To find out which pressure brought the density of BaSi (Cmcm) to 4.295 g/cm³ (within 0.010 g/cm³), I did a series of calculations in SevenNet with SevenNet-l3i5. I was limited to runs at 0, 0.5, 1 and 1.5 GPa, so no intermediate settings were tried.

At 1 GPa, the first result was 4.455 g/cm³. The result so far was too high, and pressure raises the density. That pointed to 0 GPa as the next setting, which gave 4.296 g/cm³. Since that was close enough to 4.295 g/cm³, no further runs were needed.